This part concerns ZrSi2 (Cmcm). Using PBEsol calculations in GPAW 26.7.0, I search for the share of Si replaced by Ge at which its volume per atom is 17.155 Å³, give or take 0.070 Å³. I have set up calculations at 0, 12.5, 62.5, 87.5 and 100 % only. Settings between these values are not possible.

At 100 % I get 17.728 Å³.
Since the first value, taken at one end of the available settings, was too high, the remaining candidates all lie on a single side. Next comes 62.5 %, and it gives 17.189 Å³.
Since this is within the tolerance, no further runs were needed.